**Selection of a candidate from crystals with the rock-salt structure on the basis of lattice parameter a**

Which of 9 crystals with the rock-salt structure has a lattice parameter a of 6.07 Å within 0.07 Å? To answer this, candidates were calculated one after another using LDA as implemented in ABINIT 10.8.3. The candidates and their known mean atomic mass are as follows.

```
candidate	mean atomic mass (u)
LaTe	133.25
LaBi	173.94
CdO	64.20
LiCl	21.20
LaS	85.48
PbSe	143.09
ZrC	51.62
TiC	29.94
GdP	94.11
```

Among crystals with the rock-salt structure, a higher mean atomic mass has in earlier results mostly gone with a larger lattice parameter a. The selection of candidates was guided accordingly. The first candidate is CdO, for which the lattice parameter a comes out at 4.64 Å. This is too low, so a crystal with a higher mean atomic mass was chosen next: PbSe, with a mean atomic mass of 143.09 u. It gives 6.03 Å. This crystal is therefore the one sought, and the search ends here.